Reaching a target volume per atom in Ga3In2AsN4 (P1) by varying the strain along [001] under uniaxial stress

Goal: a volume per atom of 14.91 Å³ for Ga3In2AsN4 (P1), within 0.01 Å³, by choosing the strain along [001] under uniaxial stress. Method: PET-MAD-S 1.6, run in UPET. Only the settings 0, +0.8, +1.6 and +2.4 % are open to us.

The starting point is 0 %. There the value is 14.84 Å³. So far the value is too low. We know that stretching a crystal usually gives it more volume. The search therefore moves to +1.6 %. The result is 14.95 Å³.

Fitting a straight line to the last two runs gives about +1.02 %. So the next run is at +0.8 %. It gives 14.89 Å³. Consider the neighbours +0.8 % and +1.6 %. One result lies below 14.91 Å³, the other above. Both lie outside the tolerance. The closer of the two is +0.8 %, at 14.89 Å³. Drawing a straight line between them gives about +1.07 % for the target.